Among 15 crystals that contain niobium, we look for a transverse speed of sound of 2.5 km/s with a tolerance of 0.1 km/s. The transverse speed of sound of each candidate is calculated with HSE06 in the unnamed plane-wave code, one at a time. The table below lists the volume per atom for each candidate. These values come from earlier calculations.

| candidate | volume per atom (Å³) |
|---|---|
| Nb2NiSi2 (Immm) | 14.01 |
| NbAl5Co4 (P4/mmm) | 12.14 |
| Nb6CoRh (Pm-3) | 16.41 |
| NbNi2Rh (P4/mmm) | 12.75 |
| TaNb2Mo3 (P4/mmm) | 16.46 |
| NbWMo2 (P4/mmm) | 15.99 |
| NbMo3 (Fm-3m) | 15.87 |
| TaNbAl6 (P4/nmm) | 15.70 |
| NbAl5Ir2 (I4/mmm) | 14.84 |
| NbAu3 (P4/mmm) | 17.41 |
| TaNbIn2O8 (P2) | 12.04 |
| NbRuGe (P-6m2) | 15.13 |
| NbO2 (I4_1/amd) | 11.64 |
| TaNb (R-3m) | 18.41 |
| NbAl5Ni2 (I4/mmm) | 13.81 |

For crystals that contain niobium, earlier results give a useful rule: when the volume per atom is larger, the transverse speed of sound is mostly lower. The choice below follows this rule. Starting with NbAu3, we obtain 1.7 km/s. Too low. Following the rule of thumb, we pick NbRuGe, with a smaller volume per atom of 15.13 Å³. The result is 3.2 km/s. Linear estimate: a volume per atom of about 16.19 Å³. Nearest candidate left: NbWMo2, with 15.99 Å³. Result: 3.2 km/s. This is too high, so the next candidate should have a larger volume per atom. We take TaNb2Mo3, whose volume per atom is 16.46 Å³. It gives 2.5 km/s. No further crystals need to be checked, because this result is within the tolerance. This crystal is the one that was looked for.